# Progress report: biaxial strain in the (0001) plane and the volume per atom of ZnCdSeS (P3m1)

The aim of this search is the biaxial strain in the (0001) plane that brings the volume per atom of ZnCdSeS (P3m1) to 23.31 Å³ within 0.05 Å³. All runs use Stillinger-Weber in LAMMPS 22 Jul 2025. For this question I am limited to the settings -1, 0, +1 and +2 %, and I cannot place runs between them.

I started at 0 %, which gives 23.60 Å³. The value so far was too high. Since stretching a crystal usually gives it more volume, I moved to -1 %, on the side this points to, and obtained 23.28 Å³. That is close enough to the target of 23.31 Å³, and the search ends here.